Calculations with rev-vdW-DF2 in VASP are used to track down the thickness of a film with (110) faces at which the minimum direct gap of Sc2AlN3 (I4/mmm) comes to 0.70 eV, allowing a margin of 0.02 eV. The structures themselves were not optimized in this step but had already been relaxed with PBE. Runs are available at 4.4, 6.6, 8.8 and 11 Å and at no other settings.

The first run, at 8.8 Å, gives 0.75 eV. The result lies above the target. To find out which way to go, a second run is made at 4.4 Å, and it gives 1.13 eV. The last step went the wrong way, so the next run is made on the other side, at 11 Å. It gives 0.70 eV. The result sits close enough to the target to count as a hit, and the search finishes after three runs.